# AlGa2In3P6 (P31m): finding the biaxial strain in the (0001) plane that gives a chosen strain normal to the plane

I looked for the biaxial strain in the (0001) plane at which AlGa2In3P6 (P31m) has a strain normal to the plane of -1.11 %, allowing 0.10 % either way, and used GFN1-xTB in tblite for every run. Runs can be done at -2, -1, +1 and +2 % and at no other setting.

I started at -1 %, which gave 0.58 %. The value so far is too high. Since a crystal that is stretched in a plane usually gets thinner across it, I moved to +2 %, which gave -1.07 %. Since this lies within the tolerance, no further runs were needed. The search took two runs in total.